**Tuning the Poisson's ratio of KF (rock salt) by share of F replaced by H**

The aim was to find the share of F replaced by H at which KF (rock salt) attained a Poisson's ratio of 0.2398 within 0.0040. Calculations were performed with PBEsol in VASP. Only the settings 0, 25, 50, 75 and 100 % were available for the calculations.

The starting point was 75 %, with a result of 0.2192.

The value so far was too low, so a second calculation was performed at 100 % to determine the direction. This gave 0.1992.

A straight line through the last two runs reached the target at about 49 %. The nearest available setting, 50 %, gave 0.2381.

With this value within the tolerance, the search ended.